Finding the biaxial strain in the (0001) plane that gives In6Sb5N (P31m) a chosen volume per atom

Here the volume per atom of In6Sb5N (P31m) should come out at 29.334 Å³, within 0.080 Å³. The unknown is the biaxial strain in the (0001) plane. We search for it with r2SCAN runs in VASP. Calculations can be run at -3.6, -2.4, -1.2 and 0 %, and at no other setting.

The first run is at 0 %. It gives 30.907 Å³. So far the value is too high. Since stretching a crystal usually gives it more volume, the search moves to -2.4 %. The result is 29.822 Å³.

Fit a straight line to the last two points. It meets the target at about -3.5 %. So the next run is at -3.6 %, the nearest setting, and gives 29.296 Å³. This meets the target of 29.334 Å³. We stop here.